We sought the biaxial strain in the (0001) plane at which the density of Al4C3 (R-3m) reached 2.93 g/cm³ to within 0.01 g/cm³, using PET-MAD-S 1.6+D3(BJ) calculations in UPET. Only the settings 0, +1.5, +3 and +4.5 % were accessible to the calculations.

The first run, at 0 %, gave 3.00 g/cm³. So far the value had been too high. As stretching a crystal usually lowers its density, the search continued at +1.5 %, where the result was 2.92 g/cm³. That result lay close enough to the target of 2.93 g/cm³, so no further runs were made.